The question is at which biaxial strain in the (0001) plane the minimum direct gap of BN (P6_3/mmc) comes to 3.805 eV to within 0.020 eV. It is answered by calculations with optB88-vdW in CP2K 2026.2. Geometries were taken from a prior relaxation with rev-vdW-DF2. The protocol allows calculations at -2.4, -1.2, 0, +1.2 and +2.4 % and at no intermediate or further settings.

The first run is made at 0 % and gives 3.631 eV. Too low. To learn which direction raises it, the next run is at -2.4 %, which gives 3.815 eV. With 3.815 eV, the run at -2.4 % satisfies the target, so the search stops here after two runs.